Task: find the pressure at which BPO4 (I-4) has a minimum optical phonon frequency of 241 cm⁻¹, within 1 cm⁻¹. The runs use PBEsol in VASP. The available settings are 0, 1.5, 3 and 4.5 GPa, and no others.

Start at 4.5 GPa. The result is 250 cm⁻¹. The first run sat at an end of the range. Its value was too high. So only the settings on one side are left. We try 1.5 GPa next and get 233 cm⁻¹.

Draw a straight line through the last two results. It meets the target near 2.9 GPa. So the next run is at 3 GPa, which gives 241 cm⁻¹. This meets the target 241 cm⁻¹. No further runs are needed.